**The strain along [1-100] under uniaxial stress at which MgZnO2 (R-3m) attains a chosen transverse strain**

The aim here is to find the strain along [1-100] under uniaxial stress at which MgZnO2 (R-3m) has a transverse strain of −0.23 % to within 0.05 %. We address this with PBEsol in VASP. Runs are available at -2, -1, +1 and +2 % and at no other settings.

The first run, at −1 %, gives 0.28 %. The value so far is too high. Since a crystal that is stretched in one direction usually shrinks across it, the next run moved to +1 %, which gave −0.26 %. This is within the tolerance of the target value, so the search ends here after two runs. An interpolation between the runs places a value of exactly −0.23 % at roughly +0.89 %.